We search 12 crystals of two elements for an elastic constant C11 of 49.05 GPa, within 4.00 GPa, using r2SCAN+D4 calculations in VASP 6.6.1, one candidate after another. From earlier calculations, the volume per atom is already known for each candidate:

<table>
<tr><th>candidate</th><th>volume per atom (Å³)</th></tr>
<tr><td>MgCl2 (R-3m)</td><td>22.2</td></tr>
<tr><td>CaTl (CsCl type)</td><td>28.5</td></tr>
<tr><td>AlP (zinc blende)</td><td>20.3</td></tr>
<tr><td>MgI2 (R-3m)</td><td>34.9</td></tr>
<tr><td>BN (zinc blende)</td><td>5.9</td></tr>
<tr><td>ZnTe (zinc blende)</td><td>28.2</td></tr>
<tr><td>LaBi (rock salt)</td><td>36.6</td></tr>
<tr><td>Cu2O (Pn-3m)</td><td>12.7</td></tr>
<tr><td>Bi2Se3 (R-3m)</td><td>29.2</td></tr>
<tr><td>BeTe (zinc blende)</td><td>22.4</td></tr>
<tr><td>Ga2Au (antifluorite)</td><td>18.7</td></tr>
<tr><td>GaS (R-3m)</td><td>21.8</td></tr>
</table>

For crystals of two elements, the volume per atom and the elastic constant C11 mostly move in opposite directions in earlier results, with a larger volume per atom going with a lower elastic constant C11. The choice below follows this. As a first candidate, Ga2Au gives 101.40 GPa. That is too high, so the next candidate should have a larger volume per atom: AlP, with 20.3 Å³. It gives 139.61 GPa. Contrary to the rule of thumb, the result for AlP lies further from the target, which shows that volume per atom is not all that matters. We carry on. With the value above the target, BeTe is chosen for its larger volume per atom of 22.4 Å³. It yields 103.33 GPa. A straight line through the last two results puts the target at a volume per atom of about 25.5 Å³. Among the candidates left, ZnTe comes nearest (28.2 Å³), and it gives 70.33 GPa. The last two results, joined by a straight line, point to a volume per atom of about 31.9 Å³. Of those left, Bi2Se3 with 29.2 Å³ is nearest. It yields 84.81 GPa. For Bi2Se3, the value moved the wrong way. The volume per atom alone does not decide the outcome, so we keep going. Since the result is too high, we pick a crystal with a larger volume per atom, namely MgI2 (34.9 Å³), and get 49.46 GPa. The search among the candidates therefore ends with this crystal, whose result lies within the tolerance.